### Matching a set longitudinal speed of sound within crystals that contain lithium

Among 15 crystals that contain lithium, one with a longitudinal speed of sound within 0.100 km/s of 3.647 km/s is sought. Calculations with PET-MAD-S 1.6 in UPET are run for one candidate at a time.

The mean atomic mass is already known for every candidate and is listed below.

```
candidate           structure  mean atomic mass (u)
LiPbH3       cubic perovskite                  43.4
NaLiGa2Te4              P-42c                  85.0
Li2AlRh                 F-43m                  35.9
NaLiVBiO6                  R3                  38.6
Li2La                  P6/mmm                  50.9
LiAgPdH2                 Cmcm                  44.6
Li3AgB4C4                P2/m                  18.3
Li2LuBiS4                C2/m                  65.8
LiCu2SbS4               I-42m                  48.0
LiIn3Sb2Te2             P-4m2                 106.3
LiTa2SbN4               I-4m2                  68.3
CaLiIn2                 F-43m                  69.2
Li2Al3Ag3                Pmmn                  52.3
LiPb                CsCl type                 107.1
Li3TlTe3                Pm-3m                  86.9
```

The choice of candidates follows a pattern seen in earlier results for crystals that contain lithium: a higher mean atomic mass mostly comes with a lower longitudinal speed of sound.

For Li3AgB4C4, the first candidate, the result is 8.045 km/s.

With the result too high, LiIn3Sb2Te2 follows, having a higher mean atomic mass of 106.3 u. It gives 3.205 km/s.

With the result too low, Li3TlTe3 follows, having a lower mean atomic mass of 86.9 u. It gives 3.062 km/s.

The result for Li3TlTe3 moved away from the target, against the rule of thumb, so mean atomic mass is not all that counts. The search goes on. Since the value is below the target, a candidate with a lower mean atomic mass is chosen: CaLiIn2, at 69.2 u. Its result is 3.008 km/s.

This does not fit the rule of thumb: the result for CaLiIn2 is further from the target, showing that mean atomic mass alone does not settle it. The search continues. With the result too low, Li2La follows, having a lower mean atomic mass of 50.9 u. It gives 3.133 km/s.

That is too low, so a crystal with a lower mean atomic mass comes next: LiPbH3, with 43.4 u. It gives 3.635 km/s.

The search ends here, since this crystal meets the target of 3.647 km/s.